Suppose we need the mean nearest-neighbour distance of SiGeO4 (Cmmm) to be 1.8368 Å, to within 0.0008 Å. At which strain along [001] under uniaxial stress does that happen? Calculations with rigid-ion Morse in LAMMPS 22 Jul 2025 can tell us. You cannot pick any value you like here. Runs are possible at -1.5, 0, +1.5 and +3 %, and at no other settings.

To begin, a run at +3 % yields 1.8163 Å.

At this point the search has one direction open: the first run used an end setting and its value was too low. So 0 % is next, and it gives 1.8346 Å.

Right direction, not far enough. So the next setting is -1.5 %, and the result is 1.8367 Å.

We are now within the tolerance, which ends the search after three runs.